## Finding the pressure that gives SrCl2 (fluorite) a chosen lattice parameter a

The lattice parameter a of SrCl2 (fluorite) is to be brought to 6.87 Å, within 0.01 Å, by choosing the pressure. PET-OMat-S calculations in UPET are used. The possible settings are 0, 1.5, 3 and 4.5 GPa. Values between them were not calculated.

At 0 GPa, the first result is 7.05 Å.

The last result was too high. In general, pressure usually shortens the lattice parameters. This led to 3 GPa as the next setting, with a result of 6.87 Å.

This is within the tolerance, and the search ended.